The task for HfZnCu2Se4 (I-4) is to find the strain along [001] under uniaxial stress that brings its volume per atom to 23.626 Å³, within 0.010 Å³, using MACE-MPA-0 calculations in MACE 0.3.16. Only -2, -1, 0, +1 and +2 % are available as settings for the runs.

A first run is made at 0 % and gives 23.679 Å³.

With the value too high and the fact that stretching a crystal usually gives it more volume, -1 % is the next setting to run. It yields 23.629 Å³. This meets the tolerance. Search finished.